**Finding the strain along [001] under uniaxial stress at which Fe2MoB4 (Immm) reaches a target mean nearest-neighbour distance**

The task is set for Fe2MoB4 (Immm). At which strain along [001] under uniaxial stress does its mean nearest-neighbour distance come to 1.931 Å, within 0.001 Å? Calculations with PBEsol in VASP 6.6.1 are used to answer this. Runs are possible only at -1.5, -0.75, 0, +0.75 and +1.5 %.

The starting point is +1.5 %. There, 1.943 Å is found. +0.75 % is chosen next. The reason is that the current value is too high and stretching a crystal usually moves its atoms apart. The run at +0.75 % gives 1.938 Å. A straight line through the last two results points to about -0.30 %. The closest available setting, 0 %, gives 1.931 Å. The tolerance is met, so no further runs are needed.